Choice of the strain along [001] under uniaxial stress for a prescribed minimum direct gap of GeSnO4 (Cmmm)

At which strain along [001] under uniaxial stress does GeSnO4 (Cmmm) attain a minimum direct gap of 0.607 eV (tolerance 0.010 eV)? This is addressed with PBE calculations performed in Quantum ESPRESSO. Calculations are available only at the following settings: 0, +1, +2 and +3 %.

The search starts at 0 %, giving 0.680 eV. With the first result, obtained at the end of the range, exceeding the target, the remaining candidates all lie on one side. +2 % follows and yields 0.536 eV.

A linear fit to the two most recent results places the target near +1.0 %. At +1 %, the nearest setting available, the result is 0.606 eV. This agrees with the target within the tolerance. The search ends after three runs.